We look for a crystal with a formation energy of -0.6219 eV/atom, within 0.1000 eV/atom, among 11 crystals of four elements. Candidates are calculated one at a time with PBE, using CP2K 2026.2.

The table below lists the mean nearest-neighbour distance of every candidate, taken from earlier calculations.

| candidate | structure | mean nearest-neighbour distance (Å) |
|---|---|---|
| CdGeCS | Pmm2 | 2.1501 |
| ZnHgSiTe4 | I-4 | 2.6282 |
| Ba2TaSnO6 | P4/mmm | 2.2308 |
| AlCuMo2S8 | P2 | 2.3397 |
| LuScB2O6 | R-3 | 1.5532 |
| NbVCO | P3m1 | 2.1331 |
| HfTi2SnO8 | P3m1 | 1.8359 |
| Na2Sb2SeS3 | Imm2 | 2.7801 |
| ZrSnTeS3 | P2_1 | 2.4956 |
| LaYRu4Sb4 | C2/m | 2.7646 |
| Zn2Ge2As3P | C2 | 2.4259 |

Since earlier results for crystals of four elements mostly pair a larger mean nearest-neighbour distance with a higher formation energy, the mean nearest-neighbour distance of each candidate serves as a guide to its formation energy.

1. Starting with HfTi2SnO8, the calculated formation energy is -2.6170 eV/atom.
2. This is too low, so the next candidate has a larger mean nearest-neighbour distance: ZrSnTeS3, whose mean nearest-neighbour distance is 2.4956 Å. It gives -0.6762 eV/atom.

The result lies within the tolerance, which makes this the crystal the search set out to find.